# Finding the biaxial strain in the (001) plane that gives Ta3N5 (Imm2) a chosen mean nearest-neighbour distance

The mean nearest-neighbour distance of Ta3N5 (Imm2) should come to 1.999 Å, within 0.001 Å. The question is which biaxial strain in the (001) plane achieves this. Runs with PBEsol in SIESTA are used to find out. Settings are fixed in advance. They are -3, -1.5, 0, +1.5 and +3 %, and runs are possible at these only.

At +3 %, the first calculation gives 2.026 Å. The value so far is too high. It is known that stretching a crystal usually moves its atoms apart. The next setting is therefore +1.5 %. It gives 2.022 Å.

Right direction, too small a step. The search continues at 0 %. It gives 2.016 Å. A linear estimate from the last two runs points to about -4.3 %. The closest setting that can be used is -3 %. The result there is 1.999 Å. That is close enough to 1.999 Å. No further runs are needed.